## Matching a required substitution energy within a set of cadmium-doped crystals

The aim is to find, among 10 cadmium-doped crystals, one with a substitution energy of 5.62 eV to within 0.20 eV. I compute the substitution energy for one candidate at a time using PET-OMat-S in UPET 0.3.1. The distance to the site's neighbours of each candidate is known from earlier calculations and is listed in the table below.

| candidate | crystal structure | defect | mean distance to neighbours (Å) |
|---|---|---|---|
| Cu3N | ReO3 type | Cd-doped, cell of 32 atoms | 2.67 |
| AlGa3In2N6 | P3m1 | Cd-doped, cell of 48 atoms | 2.23 |
| AlGa2In2Sb5 | R3m | Cd-doped, cell of 40 atoms | 2.82 |
| Ti4Sb3 | I-43d | Cd-doped, cell of 28 atoms | 2.92 |
| AlInCu2O4 | R-3m | Cd-doped, cell of 32 atoms | 2.23 |
| MoP2 | Cmc2_1 | Cd-doped, cell of 36 atoms | 2.67 |
| SiC | zinc blende | Cd-doped, cell of 54 atoms | 2.16 |
| AlRu | CsCl type | Cd-doped, cell of 32 atoms | 2.76 |
| Cu3Au | Cu3Au type | Cd-doped, cell of 32 atoms | 2.69 |
| In2SnTe | I-42d | Cd-doped, cell of 32 atoms | 2.87 |

I guide the selection by a trend seen in earlier results for cadmium-doped crystals: a larger distance to the site's neighbours mostly comes with a lower substitution energy. For the first candidate, Cd-doped MoP2, the calculation gives 3.77 eV. The value lies below the target, so I select Cd-doped AlInCu2O4, with a smaller distance to the site's neighbours of 2.23 Å. I find 1.62 eV. The value for Cd-doped AlInCu2O4 runs against the expected trend, so I cannot rely on the distance to the site's neighbours alone. With the result below the target, I move to Cd-doped SiC, whose distance to the site's neighbours of 2.16 Å is smaller. The calculation gives 5.75 eV. This crystal matches the target of 5.62 eV within the tolerance, so it is the one I was looking for. The search took three runs.